### Data on Hf2CoNi3Si4 (Cm): share of Ni replaced by Pt and the resulting density of states near the Fermi level

The aim is to find the share of Ni replaced by Pt at which the density of states near the Fermi level of Hf2CoNi3Si4 (Cm) reaches 0.582 states/eV per atom, to within 0.005 states/eV per atom. The density of states near the Fermi level is calculated with PBEsol in VASP 6.6.1. Calculations are available only at the following settings: 0, 33.3, 66.7 and 100 %.

At 100 %, the first run yields 0.518 states/eV per atom.

With the first value too low at an end of the available range, all remaining settings lie on one side of it. Next comes 33.3 %, at which the result is 0.580 states/eV per atom.

As this falls within the tolerance, the search is complete.